**Selecting from crystals of the CsCl type that contain silver by bulk modulus**

We searched 8 crystals of the CsCl type that contain silver for one with a bulk modulus of 124.5 GPa, within 2.0 GPa. Each candidate was calculated in turn with PBEsol in VASP. The table below lists the formation energy of each candidate from earlier calculations.

```
candidate  formation energy (eV/atom)
ScAg                           −0.300
MnAg                            0.403
CdAg                           −0.068
MgAg                           −0.253
TiAg                            0.124
GdAg                           −0.299
ZnAg                           −0.062
LaAg                           −0.222
```

Earlier results for crystals of the CsCl type that contain silver show that those with a higher formation energy mostly have a higher bulk modulus. We used this to guide the choice.

We began with ScAg, which gives 92.1 GPa.

The value is too low. The next candidate, TiAg, has a higher formation energy of 0.124 eV/atom and gives 125.4 GPa.

The result lies within the tolerance. This crystal is the one sought for a target of 124.5 GPa, found after two runs.